**Selection by elastic constant C44 among crystals of space group R-3**

The search concerns which of 13 crystals of space group R-3 has an elastic constant C44 of 46.59 GPa to within 2.00 GPa. Candidates are evaluated one by one using SevenNet-l3i5 in SevenNet.

The following table lists the candidates together with their mean nearest-neighbour distance, taken from earlier calculations.

```
candidate  mean nearest-neighbour distance (Å)
CoCu5Sn6                                2.5561
TaAg2SbO6                               2.0856
Li2NbSbO6                               2.0058
Lu2CdSiO6                               1.9458
Li2NbVS6                                2.3852
TaNbAg2O6                               2.0992
NbCu2BiO6                               1.9546
ZnIn2SnO6                               2.1139
SnPbBi2O6                               2.2016
Al3GaS6                                 2.3938
La2LuAlO6                               2.0587
Al3GaSe6                                2.5630
Li2NbBiO6                               1.9991
```

Candidates are selected on the basis that, for crystals of space group R-3, earlier results mostly link a larger mean nearest-neighbour distance with a lower elastic constant C44.

A value of 59.30 GPa is obtained for TaNbAg2O6, the first candidate.

The value exceeds the target, so a candidate with a larger mean nearest-neighbour distance is chosen. For SnPbBi2O6 (2.2016 Å), 28.97 GPa is obtained.

The target is estimated at a mean nearest-neighbour distance of about 2.1421 Å by a straight line through the last two points, and ZnIn2SnO6, with 2.1139 Å, is the closest remaining choice. It gives 44.76 GPa.

ZnIn2SnO6 gives 44.76 GPa and thus meets the target, so no further candidates are calculated after three runs.